Choosing the biaxial strain in the (010) plane that gives WMo3Te8 (Imm2) its target minimum direct gap

Problem: at which biaxial strain in the (010) plane does the minimum direct gap of WMo3Te8 (Imm2) reach 0.92 eV, to within 0.01 eV? This is answered by calculations with LDA in SIESTA 5.4.2. The geometries used here come from relaxations with rev-vdW-DF2. Calculations can only be run at the following settings: 0, +1, +2 and +3 %.

At 0 % the result is 0.94 eV. The first run, at the outermost setting, gave a value that is too high. With that, the search can only move in one direction. Next comes +1 %, with a result of 0.91 eV. That lies within the tolerance, and the search is complete after two runs.